**Search over biaxial strain in the (111) plane for a target volume per atom of Pd (fcc)**

At which biaxial strain in the (111) plane does Pd (fcc) reach a volume per atom of 15.87 Å³, within 0.01 Å³? This is determined by calculations with GFN1-xTB in tblite. No runs are provided outside the set -0.75, 0, +0.75 and +1.5 %.

Starting value: 15.82 Å³ at 0 %.

Value so far: too low. Physically, stretching a crystal usually gives it more volume. The search therefore moves to +0.75 %, with the result 15.87 Å³. This value meets the target within the tolerance, and the search is finished after two runs.